Which biaxial strain in the (0001) plane gives ZnBeS2 (P3m1) a band gap of 3.918 eV, within 0.020 eV, is determined here by calculations with HSE06@PBE in GPAW. The structures used here had been relaxed beforehand with PBEsol. Runs could be performed at -3, -1.5, 0, +1.5 and +3 % and at no other settings.

The first run, at +3 %, gives 4.406 eV. With the first run placed at the extreme end of the range and its result too high, the search could only move in one direction. +1.5 % was therefore tried next, giving 4.353 eV. The direction was right, the distance not. At −1.5 %, further along, the value is 4.083 eV. Drawing a straight line through the last two results puts the target near −3.3 %, so the next run is at −3 %, the closest setting available. It gives 3.907 eV. At −3 %, with 3.907 eV, the target of 3.918 eV is met.